Goal: pick, from 16 crystals that contain lanthanum, a crystal with an elastic constant C33 of 195.6 GPa within 8.0 GPa. The elastic constant C33 comes from PBEsol runs in the unnamed plane-wave code, one candidate at a time.

Earlier calculations supply the formation energy for every candidate. The table collects these values.

\begin{tabular}{lrr}
\hline
candidate & structure & formation energy (eV/atom) \\
\hline
LaAg2 & P6/mmm & -0.271 \\
LaScAlGaO6 & R3 & -3.008 \\
LaTaGe2O8 & I-4m2 & -2.344 \\
KLaZrO4 & P4/nmm & -3.104 \\
LaScSn & I4/mmm & -0.679 \\
LaCd2Ge2 & P-3m1 & -0.375 \\
LaAg2BiSe2O2 & P4mm & -1.338 \\
LaSc2RuO6 & R3 & -2.751 \\
LaMg2Zn2 & I4/mmm & -0.210 \\
LaAuSi & P6\_3mc & -0.879 \\
CaLa2SiO6 & R-3 & -3.237 \\
La3Sb2S & P-3m1 & -1.557 \\
La2HSeSF & P-6m2 & -2.342 \\
La2TiPbO6 & R-3 & -2.851 \\
ThLaIr6B4 & P6/mmm & -0.682 \\
LaLuAl2O6 & P-3m1 & -3.182 \\
\hline
\end{tabular}

Earlier results for crystals that contain lanthanum show that a higher formation energy mostly goes with a lower elastic constant C33. This guides the choice of the next candidate.

The search begins with LaScAlGaO6. Its elastic constant C33 comes out at 276.9 GPa. To bring the value down, we pick a crystal with a higher formation energy, La2HSeSF at −2.342 eV/atom. It gives 119.0 GPa. The linear estimate from the last two results points to a formation energy near −2.665 eV/atom. We take LaSc2RuO6 (−2.751 eV/atom), the nearest of those left, and get 199.7 GPa. This crystal fits the target of 195.6 GPa, and the search stops here.